Adjustment of the distance to the site's neighbours of V4Zn5 (I4/mmm) by variation of share of Zn replaced by In

Calculations with PBEsol in VASP were used to establish at which share of Zn replaced by In the distance to the site's neighbours of V4Zn5 (I4/mmm) comes to 2.62 Å, with a tolerance of 0.01 Å. Of all conceivable settings, runs are possible only at 0, 6.67, 10 and 20 %.

The first run, at 6.67 %, gave 2.70 Å. The value exceeds the target, and with a single point the direction of change is unknown. A second calculation at 0 % gave 2.62 Å. The target of 2.62 Å is thereby met within the tolerance, and the search was stopped.